At which pressure does the volume per atom of AlBN2 (Amm2) come to 10.32 Å³, within 0.05 Å³? This is determined by calculations with rev-vdW-DF2 in Quantum ESPRESSO. Calculations are restricted to the settings 0, 1, 2 and 4 GPa.

At 1 GPa, the first calculation yields 10.43 Å³.

Status: the value is too high. It is known that pressure lowers the volume per atom. Setting 4 GPa lies on the side this indicates, and its result is 9.82 Å³.

Fitting a straight line to the last two results puts the target near 1.5 GPa. A run at 2 GPa, the nearest available setting, yields 10.19 Å³.

The search stops here without a result inside the tolerance. The target, 10.32 Å³, falls between the values from the neighbouring settings 1 GPa and 2 GPa. Setting 1 GPa gives the closest value, 10.43 Å³. By linear interpolation, the target would be reached at about 1.5 GPa.